For LiAlS2 (P3m1), the minimum optical phonon frequency depends on biaxial strain in the (0001) plane. Which value gives 79.74 cm⁻¹, within 1.00 cm⁻¹? PBEsol calculations in VASP decide. The choice of settings is fixed. Calculations can be done at -3, -1.5, 0, +1.5 and +3 %, and at no other values.

First try: +3 %. This gives 91.85 cm⁻¹. The first run used the setting at one end of the range. Its result was too high. Only settings on one side remain, so 0 % comes next. It gives 79.34 cm⁻¹. It meets the tolerance. In total the search took two runs. For exactly 79.74 cm⁻¹, interpolation between runs gives about +0.10 %.